**Screening crystals that contain zinc for a target elastic constant C13**

Which of these 8 crystals that contain zinc has an elastic constant C13 of 44.9 GPa, within 4.0 GPa? I calculated the elastic constant C13 one candidate at a time with PBEsol in the unnamed code. From earlier calculations, the mean nearest-neighbour distance of each candidate is already known:

```
candidate	structure	mean nearest-neighbour distance (Å)
Zn3BeSeS3	R3m	2.2158
SrZnCdAs2	P3m1	2.7218
ScZnInO4	R3m	2.0255
ZnCd5Se3S3	P3m1	2.5126
HfZnGa2N4	I-42m	1.9808
MgZn3C4N8	R-3m	1.4656
MgZnGe2O6	R3	1.9027
HfTiZn2O6	R3	1.9519
```

Among crystals that contain zinc, a larger mean nearest-neighbour distance has mostly gone with a lower elastic constant C13 in earlier results, so the search uses that as a guide.

The first run is for ScZnInO4: 95.6 GPa. Too high. Going to a larger mean nearest-neighbour distance, I picked ZnCd5Se3S3 (2.5126 Å), which gives 41.0 GPa. This crystal fits the target of 44.9 GPa. The search ends here.